Goal: a minimum direct gap of 0.851 eV for CdS (zinc blende), within 0.007 eV, set by shear strain between [110] and [001]. All runs are PBEsol+D3(BJ) calculations in GPAW 26.7.0. Crystal structures were relaxed beforehand with r2SCAN. Only the following settings are available for runs: 0, +1.5, +3 and +4.5 %.

The first run, at 0 %, gives 0.932 eV.

The first run already used a setting at the end of the range, and its value came out too high. That leaves only the settings on one side of it, so the next run uses +1.5 %. It gives 0.903 eV.

From a straight line through the last two points, the target lies near +4.2 %. At +4.5 %, the nearest setting, the result is 0.838 eV.

Next is +3 %, between +1.5 % and +4.5 %, which bracket the target. It gives 0.871 eV.

Look at +3 % and +4.5 %. No other setting lies between them. The target of 0.851 eV falls between their results. But both results miss the tolerance. So the search ends with +4.5 % as the closest, at 0.838 eV. Drawing a straight line between the two results gives about +3.9 %.